**Adjusting the biaxial strain in the (110) plane to obtain a chosen density for Lu3InC (Pm-3m)**

The aim of this part is to find the biaxial strain in the (110) plane at which the density of Lu3InC (Pm-3m) reaches 10.031 g/cm³, to within 0.020 g/cm³, using PBEsol calculations in VASP. Only the settings -0.8, 0, +0.8 and +1.6 % were available for the runs.

I started with a run at 0 %, which gives 10.295 g/cm³.

Physics gives a clear hint here: stretching a crystal usually lowers its density. With the value too high, the next setting to try was +1.6 %, and it produced 10.038 g/cm³.

Since this result lies within the tolerance, the search was complete after two runs.